We have 11 crystals of space group I-42d. We want one with a band gap of 2.11 eV, give or take 0.07 eV. Each candidate is calculated separately with mBJ in VASP 6.6.1. Before these calculations, the crystal structures had been relaxed. The method for that was PBEsol. The mean atomic mass is available for all candidates. Here are the values:

```
candidate  mean atomic mass (u)
ZnSnP2                     61.5
ZnSiAs2                    60.8
CuInS2                     60.6
AgGaS2                     60.4
ZnSnSb2                   106.9
GaAgSe2                    83.9
InAlN2                     42.5
AlCuS2                     38.7
ZnSnAs2                    83.5
GeO2                       34.9
BeSnO2                     39.9
```

For crystals of space group I-42d, a higher mean atomic mass mostly goes with a smaller band gap. That is what earlier results show. So it guides which candidate we pick.

We start with GeO2. The result is 6.31 eV. The result is too high, so the next mean atomic mass should be higher. ZnSnAs2 has 83.5 u. It gives 0.78 eV. The result is too low, so the next mean atomic mass should be lower. ZnSnP2 has 61.5 u. It gives 1.69 eV. That is too low. So we want a crystal whose mean atomic mass is lower. We take AgGaS2, with a mean atomic mass of 60.4 u. It gives 2.07 eV. That result falls inside the tolerance. The search ends here with this crystal, after four runs.